# Choice of the share of Si replaced by P for a wanted lattice parameter a in Si (diamond)

For Si (diamond), a lattice parameter a of 5.432 Å is wanted, within 0.001 Å. The share of Si replaced by P that gives it is found from PBEsol calculations in GPAW 26.7.0. Runs are possible only at 0, 1.85, 3.12 and 6.25 %.

The first run is made at 6.25 %. It gives 5.415 Å. Too low a value was returned by the first run. That run had been made at an extreme setting. For this reason the remaining candidates all lie on one side, and 3.12 % is taken next. The result is 5.425 Å. The target is approached but not reached. A run further on, at 0 %, gives 5.440 Å. By a linear estimate, about 1.7 % is needed. This is rounded to 1.85 %. There, 5.432 Å is obtained. With this, the tolerance is met after four runs. No further runs are made.